**Dependence of the density of TaIrO4 (P2_1/c) on pressure**

The pressure required for the density of TaIrO4 (P2_1/c) to reach 12.49 g/cm³, within a tolerance of 0.04 g/cm³, is located by a series of PBEsol runs in the unnamed plane-wave code. Only the settings 0, 5, 10, 15 and 20 GPa were accessible to the calculations.

The search is started at 0 GPa, where 11.94 g/cm³ is obtained. The value obtained so far was too low. Since pressure raises the density, the search was moved to 5 GPa, where 12.13 g/cm³ was obtained. From a straight line through the two most recent results, the target is expected at about 14.5 GPa. At 15 GPa, the nearest available setting, 12.48 g/cm³ is obtained. The target of 12.49 g/cm³ is thus met within the tolerance, and no further runs were required.